# Finding the right thickness of a film with (10-10) faces for a chosen minimum direct gap in BP (wurtzite)

We look for the thickness of a film with (10-10) faces that gives BP (wurtzite) a minimum direct gap of 1.988 eV, within 0.020 eV. Each run is an r2SCAN calculation in VASP. A separate method, PBE, was used earlier to relax the crystal structures. Runs were possible at a fixed set of settings only. These were 8.3, 11.1, 13.9 and 16.6 Å.

A first calculation at 13.9 Å gives 1.680 eV. That is too low. One run does not show which way to go, so we try 8.3 Å. It gives 1.986 eV. The value is within the tolerance. No further runs are needed.